For NbNi4P2 (P4_2/mnm), the thickness of a film with (001) faces giving a surface energy of 2.197 J/m², with a tolerance of 0.005 J/m², was searched for. The calculations were carried out at the r2SCAN level using VASP. Only the settings 3.5, 5.3, 7 and 8.8 Å can be used for the runs.

The search was started at 3.5 Å. The result was 2.097 J/m². A value below the target was obtained in the first run, which used a setting at one end of the range. The search is therefore continued on the one remaining side, with 7 Å. The result is 2.173 J/m².

As the last step fell short in the correct direction, the next run was performed at 8.8 Å. It gave 2.197 J/m². The target of 2.197 J/m² is thus met within the tolerance, and the search is ended after three runs.